### VSi2 (P6_422): the thickness of a film with (0001) faces that gives a chosen density of states near the Fermi level

Calculations with PBEsol in Quantum ESPRESSO 7.5 are used to find the thickness of a film with (0001) faces that brings the density of states near the Fermi level of VSi2 (P6_422) to 0.810 states/eV per atom, within 0.008 states/eV per atom. Calculations can be done at 6.3, 8.4, 10.5 and 12.6 Å and at no other setting.

The search begins at 10.5 Å, with a result of 0.663 states/eV per atom. The value is too low. Since a single run does not show the direction, a second one follows at 8.4 Å and gives 0.673 states/eV per atom. The last step went the right way but not far enough, so the next run is at 6.3 Å, further on. It gives 0.806 states/eV per atom. This is within the tolerance, and the search ends.